Search over share of S replaced by Se for a target band gap of MgHgS2 (P3m1)

The target is a band gap of 0.39 eV for MgHgS2 (P3m1), with a tolerance of 0.02 eV. The setting varied is share of S replaced by Se, and each point is calculated with PBEsol in VASP. Only 0, 16.7, 66.7, 83.3 and 100 % can be used as settings for the runs.

Starting from 16.7 % gives 0.63 eV.

The result is above the target. A run at 66.7 % shows which way to move, giving 0.40 eV. That matches the target of 0.39 eV within the tolerance, and the search stops here.